# Finding the biaxial strain in the (001) plane that gives Nb3Mo3C4 (P4mm) a chosen mean nearest-neighbour distance

The question is at which biaxial strain in the (001) plane the mean nearest-neighbour distance of Nb3Mo3C4 (P4mm) reaches 2.1031 Å. A tolerance of 0.0020 Å is allowed. Calculations with MACE-MPA-0 in MACE answer it. We can run the calculation at -1.6, -0.8, 0, +0.8 and +1.6 %, and at no other setting.

The search begins at 0 %. This gives 2.1226 Å.

The value lies above the target. The direction is not yet known. So we try +0.8 %, which gives 2.1137 Å.

A linear estimate puts the target at about +1.75 %. The closest setting we can use is +1.6 %. This yields 2.1044 Å.

This is within the tolerance. The search ends.